The aim was to identify which of 8 crystals of four elements had a band gap of 4.3 eV within 0.1 eV. Candidates were calculated one after the other with rev-vdW-DF2 in CP2K 2026.2. All calculations used structures previously relaxed with r2SCAN.

The previously known mean atomic mass of the candidates is tabulated below.

```
candidate   structure  mean atomic mass (u)
NbSi3Ge2C2       Cmm2                  43.3
Ba2CuAg3O4       C2/m                  72.6
Ca4LiB3N6       Im-3m                  20.3
MgZrInC         P-6m2                  60.6
AlIrWMo          Pmmm                 124.7
Mg2SiH2O5        Imm2                  15.9
Y3AlInN5         Imm2                  47.9
ZnAu2SnS4       I-42m                  88.3
```

Among crystals of four elements, a higher mean atomic mass had mostly gone with a smaller band gap in earlier results, and this was used to select the next candidate.

We began with AlIrWMo, which gave 0.0 eV.

Since the value fell short of the target, the next candidate was chosen with a lower mean atomic mass. The calculation for Ca4LiB3N6 (20.3 u) yielded 2.2 eV.

To raise the result, we selected Mg2SiH2O5, whose mean atomic mass of 15.9 u was lower, and obtained 4.3 eV.

This crystal was therefore identified as the one sought, and the search ended after three runs.